# Adjustment of share of Ti replaced by Hf to reach the required density of Ti3VO8 (Cm)

The task is to determine the share of Ti replaced by Hf that brings the density of Ti3VO8 (Cm) to 5.160 g/cm³ within 0.200 g/cm³. All runs use r2SCAN in VASP 6.6.1. Runs are available only at the following settings: 0, 33.3, 66.7 and 100 %.

At 66.7 %, the first result is 6.173 g/cm³. Since the result exceeds the target and a single point gives no direction, a probe at 0 % follows. It returns 3.766 g/cm³. By a linear estimate, the target lies at about 39 %. Running at the nearest available setting, 33.3 %, gives 5.033 g/cm³. The result meets the target of 5.160 g/cm³ within tolerance. The search ends after three runs.

Runs described above, in the order in which they were made:

```json
[
  {"share replaced (%)": 66.7, "density (g/cm³)": 6.173},
  {"share replaced (%)": 0, "density (g/cm³)": 3.766},
  {"share replaced (%)": 33.3, "density (g/cm³)": 5.033}
]
```